Using PBEsol in VASP 6.6.1, we search for the biaxial strain in the (001) plane that gives C (diamond) a basal-plane lattice thermal conductivity at 300 K of 2525.9 W/(m K), within 40.0 W/(m K). At settings other than -2, -1, +1 and +2 %, no runs could be done.

We start at +2 %, which gives 1983.3 W/(m K).

With the first run at the limit of the range and its value too low, only the settings on the far side were left to try. −1 % came next and gave 2550.1 W/(m K).

The difference from the target is within the tolerance, and the search was complete after two runs.